Finding a crystal with a chosen ionisation energy among films that contain calcium

Among 14 films that contain calcium, we want the one that reaches an ionisation energy of 2.865 eV, within 0.200 eV. We compute the ionisation energy with PBEsol in GPAW 26.7.0, one crystal after another. Earlier calculations tell us the mean nearest-neighbour distance of all the candidates. Let us write them down.

\begin{tabular}{lrrr}
\hline
candidate & crystal structure & film & mean nearest-neighbour distance (Å) \\
\hline
CaCd2As2(11-20) & P-3m1 & 8.7 Å & 2.72 \\
CaSeO4(001) & I4\_1/a & 5.8 Å & 1.78 \\
CaCl2(010) & Pnnm & 19.2 Å & 2.69 \\
Ba2CaMoO6(110) & Fm-3m & 5.9 Å & 2.09 \\
CaGaAgSb2(11-20) & P3m1 & 6.8 Å & 2.75 \\
CaZn2Sb2(11-20) & P-3m1 & 6.6 Å & 2.73 \\
CaMoO4(001) & I4\_1/a & 11.3 Å & 1.87 \\
CaYAsS(110) & P4/mmm & 11.4 Å & 2.82 \\
Ca4SiGe(101) & P4/mmm & 12.3 Å & 3.07 \\
Ca2Ge2Te3Se3(010) & Cm & 4.8 Å & 2.63 \\
CaF2(111) & fluorite & 15.6 Å & 2.34 \\
SrCaTi2O6(100) & I-42m & 8.1 Å & 1.98 \\
CaCdF4(11-20) & R-3m & 5.7 Å & 2.27 \\
Ca2AuBi(110) & Heusler & 5.3 Å & 3.03 \\
\hline
\end{tabular}

Among films that contain calcium, a larger mean nearest-neighbour distance mostly goes with a lower ionisation energy, judging by earlier results. That guides our choice here.

We begin with CaSeO4(001) and get 7.555 eV. That lands too high. We choose CaYAsS(110), which has a larger mean nearest-neighbour distance of 2.82 Å, and get 3.993 eV. That is too high, so we pick a crystal with a larger mean nearest-neighbour distance: Ca4SiGe(101), at 3.07 Å, which gives 2.873 eV. That matches what we want, so this crystal is our answer.